For V2CoNiSi2 (P-4m2), the biaxial strain in the (001) plane is sought that gives an in-plane stress of -2.7 GPa to within 0.3 GPa. Each setting is evaluated with PBEsol in VASP. Runs can be carried out at -1, -0.5, +0.5 and +1 %, and at no other settings.

The first run, at +1 %, gives 3.2 GPa. As the result is too high and more stretching needs more tensile stress, the search moves to +0.5 %. That run gives 1.6 GPa. Drawing a straight line through the two most recent results puts the target near -0.84 %. The closest setting that can be used, -1 %, yields -3.4 GPa. With the target enclosed by the values at -1 % and +0.5 %, a run at the intermediate setting -0.5 % follows. The result is -1.7 GPa. The target -2.7 GPa falls between the results for -1 % and -0.5 %, which are adjacent settings. Both miss the tolerance. Closest: -1 %, at -3.4 GPa. A straight line between the two results crosses the target near -0.79 %.